Finding the strain along [100] under uniaxial stress that gives ZnPbO2 (P4mm) a target transverse strain

Using optB88-vdW in SIESTA, we looked for the strain along [100] under uniaxial stress at which the transverse strain of ZnPbO2 (P4mm) equals 0.99 % to within 0.10 %. The settings open to us are -2, -1, +1 and +2 %, and no runs are possible in between.

The first run, at +1 %, gives -0.50 %. Our current value is too low. Physics points the way here: a crystal that is stretched in one direction usually shrinks across it. Following that, we moved to -1 % and obtained 0.51 %.

The linear estimate from the last two runs is about -2.0 %. The closest setting we can use is -2 %, which yields 0.93 %. With that, the result sits within the tolerance of the target, and the search closes after three runs.